**The pressure at which ZrO2 (fluorite) attains a given change in volume per atom**

Calculations with PBEsol in VASP serve to find the pressure at which the change in volume per atom of ZrO2 (fluorite) equals −2.28 % within 0.20 %. No settings other than 3, 6, 9 and 12 GPa were accessible to the calculations.

The first run, at 9 GPa, gives −3.24 %.

The value falls short of the target, and the way to go is not yet known. A run at 6 GPa gives −2.22 %. With this value inside the tolerance, no further runs are needed.